Calculations with PBEsol in the unnamed code, done one candidate at a time, are used to find which of 14 crystals of three elements has a minimum direct gap of 1.8 eV within 0.1 eV. Known values of the mean nearest-neighbour distance from earlier calculations are collected for all candidates here.

| candidate | structure | mean nearest-neighbour distance (Å) |
|---|---|---|
| Hf3GeO8 | P-43m | 1.9560 |
| Si2Sb2O7 | Fd-3m | 1.9102 |
| Hf2N2O | Cmc2_1 | 1.9726 |
| Zn2GeO3 | P3m1 | 1.9896 |
| Ce3TiO8 | C2/m | 2.1796 |
| MgZrN2 | P3m1 | 2.0813 |
| Al2GaN3 | Cmc2_1 | 1.8987 |
| ZrSiO4 | I4_1/a | 1.7379 |
| Pb2SeS | P3m1 | 2.9135 |
| MgZnSe2 | P-4m2 | 2.4928 |
| ScTaO4 | Pnc2 | 1.9491 |
| Si3Ge3N8 | Pm | 1.7622 |
| TiSnO3 | cubic perovskite | 2.1113 |
| ThSO | P4/nmm | 2.5652 |

Earlier results for crystals of three elements show that those with a larger mean nearest-neighbour distance mostly have a smaller minimum direct gap. This guides the choice among the candidates. The first candidate is ThSO, with a minimum direct gap of 0.9 eV. The value is below the target. A candidate with a smaller mean nearest-neighbour distance, Ce3TiO8 at 2.1796 Å, gives 1.8 eV. Here the crystal that was looked for is found, and no further candidates are needed.